### Finding a target defect formation energy among indium vacancies

Which of 12 indium vacancies has a defect formation energy of 6.032 eV, within 0.200 eV? The defect formation energy was calculated with PBEsol in the unnamed plane-wave code, one candidate at a time. The table lists the outward shift of the neighbours of the candidates, as obtained in earlier calculations.

```
candidate      crystal structure                                      defect  mean outward shift of neighbours (Å)
Y2ScInN4                    C2/m                In vacancy, cell of 31 atoms                                 0.140
Sc2GaIn2N5                   R3m  In vacancy (site 2 of 2), cell of 29 atoms                                 0.132
In2CuO4                   spinel                In vacancy, cell of 27 atoms                                 0.178
Y3ScAl4In4N12               P3m1  In vacancy (site 1 of 2), cell of 23 atoms                                 0.106
Ga3In4AsP6                    Cm  In vacancy (site 2 of 4), cell of 27 atoms                                −0.261
Ba2In2O5                    Ima2  In vacancy (4-fold site), cell of 35 atoms                                 0.465
In2O3                       Pbca  In vacancy (site 1 of 2), cell of 39 atoms                                 0.174
Al2GaInN4                  P-42m                In vacancy, cell of 31 atoms                                 0.041
InNi3Sn2                  P6/mmm                In vacancy, cell of 35 atoms                                 0.034
GaIn3As4                      Cm  In vacancy (site 3 of 3), cell of 31 atoms                                −0.415
Al2Ga2In3Sb7                 R3m  In vacancy (site 2 of 3), cell of 41 atoms                                −0.518
Ca2In8Ag                  P4/mmm  In vacancy (site 1 of 3), cell of 32 atoms                                −0.043
```

Within indium vacancies, the outward shift of the neighbours and the defect formation energy have mostly risen together in earlier results: a larger outward shift of the neighbours, a higher defect formation energy. That helps decide where to look.

A first calculation for the In vacancy in Ga3In4AsP6 yields a defect formation energy of 4.023 eV. Since the value is too low, the next candidate should have a larger outward shift of the neighbours. That is the In vacancy in Al2GaInN4, at 0.041 Å, and it yields 6.008 eV. That matches the target of 6.032 eV, and the search ends with this crystal.